# Pressure required for a chosen lattice parameter a in Sc2Ge2O7 (C2/m)

At what pressure does the lattice parameter a of Sc2Ge2O7 (C2/m) reach 6.5238 Å, within 0.0050 Å? We answer this with HSE06 calculations in VASP. We can carry out calculations at 0, 3, 6, 9 and 12 GPa, and at no other settings.

A first calculation at 0 GPa yields 6.5577 Å.

At this stage the value is too high. Given that pressure usually shortens the lattice parameters, the next setting is 6 GPa, at 6.4956 Å.

From the last two runs, a linear estimate gives roughly 3.3 GPa. The run at 3 GPa, the closest available, yields 6.5239 Å.

Close enough to 6.5238 Å, so the search is complete.

The runs described above are listed below in the order in which they were carried out.

| pressure (GPa) | a (Å) |
|---|---|
| 0 | 6.5577 |
| 6 | 6.4956 |
| 3 | 6.5239 |